**Screening crystals of three elements for their band gap**

This section describes a search among 10 crystals of three elements for a band gap of 2.998 eV, allowing 0.100 eV. Candidates are calculated one at a time with PBE+rVV10L in VASP. The crystal structures used here had been relaxed beforehand with PBE.

The known values of the mean atomic mass for all candidates are collected in the table below.

```json
[
  {"candidate": "MgGeO3", "structure": "R-3", "mean atomic mass (u)": 28.99},
  {"candidate": "Zr3TiO8", "structure": "I-42m", "mean atomic mass (u)": 37.46},
  {"candidate": "TaCrN2", "structure": "P-6", "mean atomic mass (u)": 65.24},
  {"candidate": "NaSbSe2", "structure": "Fd-3m", "mean atomic mass (u)": 75.67},
  {"candidate": "Sc2PBr3", "structure": "P4/mmm", "mean atomic mass (u)": 60.10},
  {"candidate": "Na6TeC", "structure": "P-6m2", "mean atomic mass (u)": 34.69},
  {"candidate": "MnFePt", "structure": "Imm2", "mean atomic mass (u)": 101.95},
  {"candidate": "SrSnO3", "structure": "I4/mcm", "mean atomic mass (u)": 50.87},
  {"candidate": "SrSnO3", "structure": "P4/mbm", "mean atomic mass (u)": 50.87},
  {"candidate": "Ge3Sn2Te5", "structure": "Cm", "mean atomic mass (u)": 109.33}
]
```

Earlier results for crystals of three elements show that those with a higher mean atomic mass mostly have a smaller band gap. We use this to guide the choice among the candidates.

1. The search opens with TaCrN2, which gives 0.000 eV.
2. To raise the value, the next candidate is MgGeO3, with a lower mean atomic mass, namely 28.99 u. Its result is 3.588 eV.
3. A linear estimate based on the last two points places the target at a mean atomic mass of roughly 34.95 u. We therefore calculate Na6TeC, whose mean atomic mass of 34.69 u is closest, and obtain 0.000 eV.

The search ends here without a match. Taken together, the results so far and the rule that guided the search place the wanted crystal at a mean atomic mass between 28.99 u and 34.69 u. However, none of the candidates still untried falls in that interval. The nearest result came from MgGeO3, with 3.588 eV.